The task is to find, among 11 crystals that contain titanium, a crystal whose formation energy is -2.783 eV/atom to within 0.100 eV/atom. The formation energy is computed with PBEsol in VASP 6.6.1, one crystal after another. Earlier calculations give the mean nearest-neighbour distance of each candidate, as listed in the table below.

```
candidate          mean nearest-neighbour distance (Å)
TiAl4W (Amm2)                                   2.6706
TiSn3Se4S4 (C2/m)                               2.5436
Ti5MoN6 (C2/m)                                  2.0868
Ti2CuW (P4/mmm)                                 2.6785
Ti3TaAl8 (Imm2)                                 2.7128
HfTi2Pb3O9 (Cmmm)                               2.0908
CaTiCd4Sb4 (P2/m)                               2.8926
TiRu2Sn (Heusler)                               2.6944
TiTaO4 (P-4m2)                                  1.9766
Hf2TiCN2 (P-3m1)                                2.2106
TiMo5 (P4/mmm)                                  2.6984
```

For crystals that contain titanium, earlier results suggest a simple rule: a larger mean nearest-neighbour distance usually means a higher formation energy. We let this rule steer the search.

For TiRu2Sn, the first crystal we calculate, the formation energy is -0.590 eV/atom. The value exceeds the target. Next is TiTaO4, with a smaller mean nearest-neighbour distance, namely 1.9766 Å. The calculation gives -2.823 eV/atom. So this is the crystal we were looking for.